The aim was to find the strain along [1-100] under uniaxial stress at which the volume per atom of MoS2 (R3m) came to 18.552 Å³, within 0.020 Å³. The runs used rVV10 in the unnamed code. Only a fixed set of settings was available for the simulations: -2, -1, 0, +1 and +2 %.

A first calculation at −2 % yielded 18.275 Å³. The value so far was too low. Since stretching a crystal usually gives it more volume, the next run used −1 %, which gave 18.369 Å³. A straight line through the last two runs reached the target at about +0.9 %. The nearest available setting was +1 %, which gave 18.556 Å³. That was close enough to 18.552 Å³, and the search ended after three runs.